## Picking a crystal by its minimum direct gap from among crystals of space group Pnma

Which of 11 crystals of space group Pnma has a minimum direct gap of 6.086 eV, within 0.200 eV? I calculated the minimum direct gap with PBE+D3(BJ) in CP2K, one candidate at a time.

I started from earlier calculations, which provide the mean nearest-neighbour distance of every candidate, as listed below.

| candidate | mean nearest-neighbour distance (Å) |
|---|---|
| H3OF | 1.1206 |
| Sb2Se3 | 2.7096 |
| AlHO2 | 1.3713 |
| Rb3LiGe4 | 2.9623 |
| K2Te3 | 3.1052 |
| K3LiGe4 | 2.9019 |
| Li2HClO | 1.6268 |
| Li2HIO | 1.6888 |
| BiSBr | 2.7904 |
| LiMgN | 2.0924 |
| Cs3LiGe4 | 3.0181 |

Earlier results for crystals of space group Pnma show that those with a larger mean nearest-neighbour distance mostly have a smaller minimum direct gap, and I used this to guide my choice.

The first candidate is Cs3LiGe4, and its minimum direct gap comes out as 1.042 eV. The value is too low, so the next candidate has a smaller mean nearest-neighbour distance: AlHO2, at 1.3713 Å, giving 5.957 eV. That meets the target of 6.086 eV, so this crystal is the one.